The aim is to find which of 10 single layers has an ionisation energy of 6.733 eV, within 0.070 eV. The ionisation energy is calculated for one candidate at a time, with PBEsol in VASP. Before these calculations, all structures were relaxed with PBE+D3(BJ).

Earlier calculations give the band gap of every candidate. These values are collected in the table below.

<table>
<tr><th>candidate</th><th>band gap (eV)</th></tr>
<tr><td>GaSe</td><td>1.97</td></tr>
<tr><td>SnO2</td><td>2.64</td></tr>
<tr><td>TiPbBr6</td><td>1.47</td></tr>
<tr><td>InS</td><td>1.87</td></tr>
<tr><td>WS2</td><td>1.92</td></tr>
<tr><td>GeP</td><td>1.59</td></tr>
<tr><td>CdI2</td><td>2.37</td></tr>
<tr><td>P</td><td>0.70</td></tr>
<tr><td>CrGeTe3</td><td>0.18</td></tr>
<tr><td>ZrHf2S6</td><td>1.07</td></tr>
</table>

Earlier results for single layers point to a relation between band gap and ionisation energy. A larger band gap mostly comes with a higher ionisation energy. The search is guided by this relation. The first candidate is ZrHf2S6. Its ionisation energy comes out as 6.350 eV. A result that is too low calls for a larger band gap. The candidate TiPbBr6 has 1.47 eV. It yields 6.780 eV. The target was 6.733 eV, and this result lies within the tolerance. This crystal is therefore the one that was sought.